The goal is the shear strain between [0001] and [1-100] at which Si7SnC8 (R3m) has an effective electron mass of 0.81 mₑ, to within 0.01 mₑ. Each run uses GFN1-xTB in tblite. The structures were relaxed beforehand with PBEsol. The choice of setting is limited to 0, +1.2, +2.4 and +3.6 %.

We start at +2.4 % and get 0.86 mₑ. The value is too high. One run cannot tell the direction. We try +1.2 % next and get 0.81 mₑ. At +1.2 % we have 0.81 mₑ, close enough to 0.81 mₑ. The search ends after two runs.